Picking out a crystal with the right density of states near the Fermi level from crystals of space group F222

Here we search among 10 crystals of space group F222 for a density of states near the Fermi level of 0.361 states/eV per atom. A result within 0.006 states/eV per atom counts as a match. We calculate the candidates one after another with LDA in GPAW. The table below lists the mean nearest-neighbour distance of each candidate, known from earlier calculations.

| candidate | mean nearest-neighbour distance (Å) |
|---|---|
| TiWSi4 | 2.49 |
| NbMoSi2Ge2 | 2.55 |
| HfTaSi4 | 2.56 |
| TiVSi4 | 2.47 |
| TiTaSi4 | 2.52 |
| ZrTaSi4 | 2.57 |
| TiTaSi2Ge2 | 2.56 |
| TiNbSi4 | 2.52 |
| TiMoSi4 | 2.49 |
| TaNbSi4 | 2.53 |

Earlier results for crystals of space group F222 show that those with a larger mean nearest-neighbour distance mostly have a lower density of states near the Fermi level. We can use this to guide our choice among the candidates. We start with ZrTaSi4, whose density of states near the Fermi level comes out as 0.215 states/eV per atom. Too low. So the next pick has a smaller mean nearest-neighbour distance. TiMoSi4, with 2.49 Å, gives 0.359 states/eV per atom. This matches the target of 0.361 states/eV per atom, so this crystal is the one we were looking for. The search took two runs.